We want to find the biaxial strain in the (10-10) plane at which the volume per atom of ZnCdTeSe (R3m) reaches 28.503 Å³, within 0.070 Å³. To answer this, we run Stillinger-Weber calculations in LAMMPS. Keep in mind that runs are possible at -2.4, -1.2, 0, +1.2 and +2.4 % and at no other settings.

The first run, at 0 %, gives 27.836 Å³. We know that stretching a crystal usually gives it more volume. With the current value too low, this points to +2.4 % as the next setting, and the run there gives 28.549 Å³.

With this, the target of 28.503 Å³ is met within the tolerance, and we stop. If we interpolate between the runs, the value 28.503 Å³ itself lies at about +2.25 %.